The aim here is to find the strain along [1-100] under uniaxial stress at which the transverse strain of GaTlSeS (P-6m2) reaches −0.303 %, within 0.060 %. This is done with calculations using PBE+D3(BJ) in VASP. Calculations can only be carried out at the following settings: -2, -1, +1 and +2 %.

Starting at +2 %, the calculated value is −0.550 %.

At this stage the value is too low. Since a crystal that is stretched in one direction usually shrinks across it, the search moved to +1 %, and the calculation there gave −0.272 %. This meets the target of −0.303 % within the tolerance, and the search ends.